Out of 10 crystals that contain silicon, we want the one with an elastic constant C12 of 190.77 GPa, within 6.00 GPa. Calculations use PET-MAD-S 1.6+D3(BJ) in UPET and treat one candidate at a time.

From earlier calculations we have the following values of formation energy for the candidates.

```
candidate,formation energy (eV/atom)
Ti2PdPtSiGe (P-4m2),-0.825
SiC (zinc blende),-0.367
Si4SnC5 (R3m),-0.024
SiPbP2 (R3m),0.008
TiSi4GeN8 (F-43m),-1.082
HfPtSi (half-Heusler),-1.081
CdCu2SiSe4 (I-42m),-0.460
Hf3Si3N8 (R-3m),-1.295
HfSi4GeN8 (F-43m),-1.046
Si2Ge2SnC (P3m1),0.234
```

Among crystals that contain silicon, a higher formation energy has so far mostly gone with a lower elastic constant C12. This guides the choice of the next candidate.

For SiC, the first crystal we calculate, the elastic constant C12 is 131.65 GPa.

As the value falls short of the target, the next candidate is chosen with a lower formation energy. This is Ti2PdPtSiGe (-0.825 eV/atom), which yields 92.39 GPa.

The result for Ti2PdPtSiGe moved away from the target, against the rule of thumb. So the formation energy is not all that counts, and we continue the search. As the value falls short of the target, the next candidate is chosen with a lower formation energy. This is Hf3Si3N8 (-1.295 eV/atom), which yields 193.60 GPa.

The answer is Hf3Si3N8: its result, 193.60 GPa, meets the target. In total, three runs were needed.